The aim is the share of Zn replaced by Mg at which Zn3CdO4 (Pm) has a lattice parameter a of 5.2872 Å (tolerance 0.0020 Å). Runs were done with PBEsol in SIESTA. There are no runs outside 0, 33.3, 66.7 and 100 %, so intermediate settings cannot be checked.

A first run at 0 % yields 5.3273 Å. Result of the first run is too high, and it was taken at the outermost setting. The search therefore continues on the only side left, with 33.3 %, giving 5.3239 Å. Not far enough yet, so further along at 66.7 %. Result: 5.2999 Å. A straight-line estimate through the last two runs gives about 84 %. Running the nearest setting, 100 %, yields 5.2858 Å. That is within the tolerance of the target, so the search stops here after four runs.